### A search among crystals of four elements for a chosen elastic constant C33

We looked for a crystal with an elastic constant C33 of 470.0 GPa, within 20.0 GPa, among 15 crystals of four elements. Each candidate was calculated in turn with PET-OMAD-S+D3(BJ) in UPET 0.3.1. Earlier calculations had already given the volume per atom for every candidate. These values are collected below.

```
candidate           volume per atom (Å³)
GaInAsN (P3m1)                      18.4
GaInB2N4 (P-42m)                     9.0
Li2BiPO6 (R3)                        9.9
Cd5Te2Se2S (R3m)                    28.7
Y2ScGaN4 (R-3m)                     11.9
BiSbTeSe2 (R3m)                     27.2
SrCaPBr (P4/mmm)                    26.0
Y2Al3In3N8 (R-3m)                   11.1
W2Mo2TeS7 (P3m1)                    17.2
ScAl2GaN4 (R-3m)                     9.1
Cd6TeSe3S2 (P3m1)                   27.0
YInB2N4 (R3m)                       10.6
Al2InSb2As (I-4m2)                  27.6
Y2Al2Ga3N7 (R3m)                    10.2
Zn2BeSeS2 (I-4m2)                   17.9
```

Previous results had indicated that, among crystals of four elements, a larger volume per atom usually meant a lower elastic constant C33, and candidates were chosen with this in view.

The search began with ScAl2GaN4, which gave 547.2 GPa.

The value lay above the target. The next candidate therefore had a larger volume per atom: Y2ScGaN4, with 11.9 Å³, which gave 356.3 GPa.

By a linear estimate through the last two results, the target lay at a volume per atom of about 10.2 Å³. Of those not yet calculated, Y2Al2Ga3N7, at 10.2 Å³, came closest. It gave 459.5 GPa.

The crystal examined last was accordingly the one being looked for.